# Targeting a prescribed mean nearest-neighbour distance of AlGa2N3 (P3m1) via the biaxial strain in the (11-20) plane

We determine the biaxial strain in the (11-20) plane at which the mean nearest-neighbour distance of AlGa2N3 (P3m1) reaches 1.9087 Å within 0.0010 Å, using PET-OMAD-S calculations in UPET. Calculations are available only at the following settings: -1, 0, +1 and +2 %.

The search starts at 0 %, giving 1.9195 Å. The result so far is too high. Given that stretching a crystal usually moves its atoms apart, -1 % is chosen next and yields 1.9089 Å. With this result inside the tolerance, the search concludes after two runs.